**Selection of crystals that contain tin by effective hole mass**

Among 11 crystals that contain tin, one is sought whose effective hole mass equals 1.092 mₑ, to within 0.030 mₑ. Candidates are calculated one after another with PBE+D3(BJ), using VASP.

Earlier calculations provide the minimum direct gap of each candidate, as listed in the following table.

```
candidate            minimum direct gap (eV)
CdSn5O6 (Cm)                           1.274
Pt2SnS6 (P-31m)                        0.996
Sn2I3Br (P3m1)                         1.694
Sn3Se4S2 (P3m1)                        0.881
GeSn3Se3S5 (Pm)                        0.559
PtSnSeS3 (Pm)                          0.878
SrSnO2 (P4mm)                          1.238
CaZnSn2O4 (I4mm)                       1.799
Zr2Hf2SnS10 (P-3m1)                    1.478
HfSn3S8 (C2/m)                         0.931
PtSn2Se5S (Cm)                         0.814
```

Earlier results for crystals that contain tin show that those with a larger minimum direct gap mostly have a larger effective hole mass, and this tendency guides the choice of candidates.

The search begins with GeSn3Se3S5, for which the calculation gives 0.639 mₑ.

As the result is too low, Pt2SnS6 is chosen next, its minimum direct gap of 0.996 eV being larger. It produces 0.742 mₑ.

This result is too low, so a crystal with a larger minimum direct gap is taken next: Zr2Hf2SnS10, whose minimum direct gap is 1.478 eV. It gives 0.710 mₑ.

For Zr2Hf2SnS10, the result moved away from the target in spite of the rule of thumb. Evidently the minimum direct gap is not all that matters, and further candidates are considered. As the result is too low, CaZnSn2O4 is chosen next, its minimum direct gap of 1.799 eV being larger. It produces 1.382 mₑ.

A linear estimate from the last two results puts the target near a minimum direct gap of 1.660 eV. Of the candidates still available, Sn2I3Br, at 1.694 eV, is closest, and its calculation yields 1.105 mₑ.

With this value the search is complete, as this crystal meets the requirement.